Which pressure gives NbN (NiAs type) a basal-plane product of resistivity and mean free path of 23.5 ×10⁻¹⁶ Ω m², to within 0.1 ×10⁻¹⁶ Ω m²? Calculations with PBEsol in the unnamed plane-wave code are used to find out. Consider only 0, 4, 8 and 12 GPa, since runs at any other setting are not possible here.

A first calculation at 0 GPa gives 24.2 ×10⁻¹⁶ Ω m².

At the outermost setting the value is too high. The remaining candidates all lie on one side, and the next is 8 GPa. This run gives 23.6 ×10⁻¹⁶ Ω m². With 23.6 ×10⁻¹⁶ Ω m² at 8 GPa, the search is complete after two runs.